**Finding the share of I replaced by Cl at which Zn2PI (single layer) reaches a target band gap**

For Zn2PI (single layer), we look for the share of I replaced by Cl that gives a band gap of 0.5 eV within 0.1 eV. Each run is a calculation with PBE in GPAW. All structures were first relaxed with PBEsol, and the calculations were then performed on them. Each run must use one of the following settings: 0, 33.3, 66.7 and 100 %.

We begin at 33.3 % and obtain 0.8 eV. The result exceeds the target. With only one run, the direction is not yet known, so 0 % is tried next, giving 1.2 eV. A straight line through the last two runs reaches the target at about 58 %. The nearest available setting is 66.7 %, which gives 0.5 eV. This agrees with the target of 0.5 eV within the tolerance, which concludes the search after three runs.